Target: a Debye temperature of 680.6 K, within 10.0 K, among 12 crystals that contain nitrogen. Candidates are computed in turn with MACE-MPA-0+D3(BJ) in MACE.

The table lists the volume per atom of each candidate, as known from earlier calculations.

| candidate | volume per atom (Å³) |
|---|---|
| InN (wurtzite) | 15.8 |
| YSc7In4N12 (I4mm) | 12.0 |
| ScAlInN3 (P3m1) | 10.7 |
| ScInN2 (P3m1) | 14.8 |
| AlSiCN (P3m1) | 10.4 |
| ScInN2 (R3m) | 15.0 |
| ZrSiN2O (Cc) | 15.3 |
| Sc3Ga5N8 (I-4m2) | 12.4 |
| SiGe3Sn2N8 (C2) | 12.3 |
| MgGeN2 (R-3m) | 9.6 |
| ScGa2N3 (Imm2) | 12.3 |
| Sc3Al4GaN8 (Cm) | 11.9 |

The choice is guided by earlier results for crystals that contain nitrogen: a larger volume per atom has mostly come with a lower Debye temperature.

First up is AlSiCN, at 969.7 K. To come down, the next choice is ScInN2 (R3m), whose volume per atom of 15.0 Å³ is larger. It gives 389.8 K. Linear estimate: a volume per atom of about 12.7 Å³. Nearest remaining candidate Sc3Ga5N8 (12.4 Å³), result 494.8 K. To go up, the next choice is ScAlInN3, whose volume per atom of 10.7 Å³ is smaller. It gives 678.9 K. With this result the search has found its crystal, after four runs.